The question was which of 10 crystals of space group R3m had a density of 6.202 g/cm³, within 0.100 g/cm³. It was answered by revPBE+D3(BJ) calculations in CP2K 2026.2, one candidate after another.

The table below gives the known mean atomic mass of each candidate.

| candidate | mean atomic mass (u) |
|---|---|
| BiSb3Te5Se | 129.12 |
| Zn2Cd3SeS4 | 67.52 |
| SnPbSbP | 119.66 |
| MgZn4O5 | 36.58 |
| AlB6P7 | 22.05 |
| In2TeC | 92.31 |
| CdHgSeS | 106.01 |
| Rb4ZnAsP | 73.31 |
| GaAlP2 | 39.66 |
| SnPbBiP | 141.47 |

The choice of the next candidate was guided by earlier results for crystals of space group R3m: in these, a higher mean atomic mass was mostly found together with a higher density.

The first calculation, for BiSb3Te5Se, gave a density of 7.121 g/cm³. The value exceeded the target, so the search moved to a lower mean atomic mass, taking In2TeC (92.31 u). It gave 6.245 g/cm³. With this, the crystal matching 6.202 g/cm³ had been found, after two runs.